# Biaxial strain in the (001) plane and the volume per atom of AlCu (C2/m)

This search determines the biaxial strain in the (001) plane that brings the volume per atom of AlCu (C2/m) to 14.175 Å³ (tolerance 0.030 Å³). Each run is a PET-OMAD-S calculation in UPET. Runs are available only at 0, +1, +2 and +3 %.

The search starts at 0 %, where the value is 13.599 Å³. The current value is too low, and stretching a crystal usually gives it more volume. This points to +1 % as the next setting. It gives 13.776 Å³. A linear estimate from the last two runs puts the target near +3.3 %. The closest setting available is +3 %, and it yields 14.156 Å³. This meets the target of 14.175 Å³ within the allowed deviation. No further runs are needed.